## Maximum zone-centre phonon frequency without LO shift of crystals that contain cobalt: selection of a candidate

The maximum zone-centre phonon frequency without LO shift of 8 crystals that contain cobalt is calculated one candidate after another with PBE in VASP, until one is within 5 cm⁻¹ of 207 cm⁻¹.

The following table gives the mean nearest-neighbour distance of every candidate. These values come from earlier calculations.

```
candidate  structure  mean nearest-neighbour distance (Å)
AlGaCoRu        P4mm                               2.5347
AlCo2Mo       P4/mmm                               2.4987
Co2AgIr       P4/mmm                               2.6543
Fe2CoNi         Pmmm                               2.5091
CoRu2W        P4/mmm                               2.6675
TiAl5CoMo     P4/mmm                               2.6486
Co2Rh           Immm                               2.5518
YGa5Co        P4/mmm                               2.6223
```

Earlier results for crystals that contain cobalt show that those with a larger mean nearest-neighbour distance mostly have a lower maximum zone-centre phonon frequency without LO shift. This was used to guide the choice.

The first calculation is for Co2AgIr and gives 228 cm⁻¹. Too high a value calls for a larger mean nearest-neighbour distance. The next candidate, CoRu2W with 2.6675 Å, gives 207 cm⁻¹. This crystal is therefore the one that was looked for.